At which pressure does the mean nearest-neighbour distance of GeO2 (rutile) come to 1.8827 Å, within 0.0020 Å? This is answered with rigid-ion Morse in LAMMPS. Runs are available only at 0, 3, 6 and 9 GPa.

At 0 GPa, the first run gives 1.8961 Å. So far the value is too high. It is known that pressure usually brings the atoms closer together. The search therefore moves to 3 GPa, which gives 1.8865 Å. The result moved the right way, not far enough. The search goes on to 6 GPa, which gives 1.8776 Å. Neither 3 GPa nor 6 GPa reaches 1.8827 Å within the tolerance, though the target lies between their results. These two settings are neighbours, so no setting fits. Of the two, 3 GPa is closer, with 1.8865 Å. A straight line through both results meets the target near 4.3 GPa.